Runs with PBEsol in GPAW determine at which share of Cl replaced by F the volume per atom of NaCl (rock salt) comes to 14.182 Å³, within 0.600 Å³. The settings open to calculation are 0, 25, 50, 75 and 100 %, and no others.

The search starts at 75 %, with a result of 15.438 Å³. Too high. With one run the direction is unknown, so a second run is made at 50 %: 17.946 Å³. Moving the other way, to 100 %, gives 12.431 Å³. No available setting gives 14.182 Å³ within the tolerance. It falls between the results for 75 % and 100 %, and the closer of these is 75 %, with 15.438 Å³. Linear interpolation suggests about 85 %.